The lattice parameter a of Ga2O3 (R-3c) should come to 4.936 Å, within 0.004 Å. The question is which pressure achieves this. Runs with PBEsol in VASP are used to find out. Settings are fixed in advance. They are 0, 3, 6 and 12 GPa, and runs are possible at these only.

A first calculation at 0 GPa gives 5.006 Å. The value so far is too high. It is known that pressure usually shortens the lattice parameters. The next setting is therefore 3 GPa. It gives 4.986 Å. A linear estimate from the last two runs points to about 10.5 GPa. The closest setting that can be used is 12 GPa. The result there is 4.935 Å. This lies within the tolerance. The search took three runs.